The aim here is to find, among 11 crystals that contain chlorine, one with a formation energy of −1.592 eV/atom to within 0.050 eV/atom. Each candidate is calculated in turn using PET-OMat-S in UPET.

Earlier calculations give the mean nearest-neighbour distance of each candidate, as listed below.

\begin{tabular}{lrr}
\hline
candidate & structure & mean nearest-neighbour distance (Å) \\
\hline
Ca6As3BrCl2 & P31m & 2.8523 \\
Cs2GePbCl6 & P4/mmm & 2.9405 \\
Ba10As5Br4Cl & R-3m & 3.3389 \\
LuTaP2Cl2 & R-3m & 2.5869 \\
Ag5AuCl6 & R3 & 2.5545 \\
TiBrCl & Imma & 2.7696 \\
CdSn2Cl6 & P-31m & 2.7372 \\
MnTl2CoCl6 & P-3m1 & 2.6315 \\
K2AuPCl6 & Fm-3m & 2.6794 \\
Rb5H4Cl & I4/mmm & 2.9348 \\
Ag2BrCl & P3m1 & 2.6589 \\
\hline
\end{tabular}

Among crystals that contain chlorine, earlier results indicate that the mean nearest-neighbour distance and the formation energy tend to move in opposite directions. This is used to guide the choice. Starting with LuTaP2Cl2, the calculation gives −0.597 eV/atom. The last result is too high, which points to a crystal with a larger mean nearest-neighbour distance. For Cs2GePbCl6, with 2.9405 Å, we get −1.587 eV/atom. That makes it the crystal the search was after, and it ends after two runs.